Of 13 crystals of space group R3m, which reaches an effective electron mass of 0.21 mₑ (tolerance 0.01 mₑ)? Each candidate is calculated in turn with PBE in CP2K. All structures had been relaxed with PBEsol prior to the calculations. Earlier calculations give the following minimum direct gap for the candidates.

| candidate | minimum direct gap (eV) |
|---|---|
| Mg5SeS4 | 2.6 |
| MgAlInO4 | 2.9 |
| Al4InSb2As3 | 0.5 |
| AlB4N5 | 3.9 |
| InAlN2 | 0.9 |
| SrAlInO4 | 2.2 |
| Si7Ge | 1.3 |
| ScAlGa2N4 | 2.0 |
| BaAlInO4 | 2.2 |
| ScInN2 | 1.4 |
| Al2Ga3P5 | 1.9 |
| Mg4Cd3Se3S4 | 1.2 |
| CaAlInO4 | 2.5 |

Among crystals of space group R3m, those with a larger minimum direct gap have mostly had a larger effective electron mass in earlier results. The choice follows this trend.

1. The first candidate, MgAlInO4, gives 0.31 mₑ.
2. A smaller minimum direct gap should lower the result. Candidate SrAlInO4 (2.2 eV) gives 0.31 mₑ.
3. Since the value is above the target, ScInN2 follows, with its smaller minimum direct gap of 1.4 eV. It gives 0.21 mₑ.

This crystal is the one sought. Search complete.